Here it is shown how the pressure can be found at which the shortest interatomic distance of MgB2 (P6/mmm) equals 1.774 Å to within 0.001 Å. Each run is a calculation with PBEsol in the unnamed plane-wave code. It should be kept in mind that runs are possible at -2, -1, 0, 0.3, 0.7, 1.5, 3, 5, 7.5 and 10 GPa and at no other settings.

First, the calculation is run at 5 GPa, giving 1.754 Å. So far the result is too low. It is known that pressure usually brings the atoms closer together. Accordingly, 3 GPa is tried next, and 1.760 Å is obtained. A linear estimate from the last two runs puts the target at about -1.67 GPa. Since the nearest setting that can be used is -2 GPa, the next run is made there. It gives 1.775 Å. The target is therefore met within the tolerance, and the search ends here after three runs.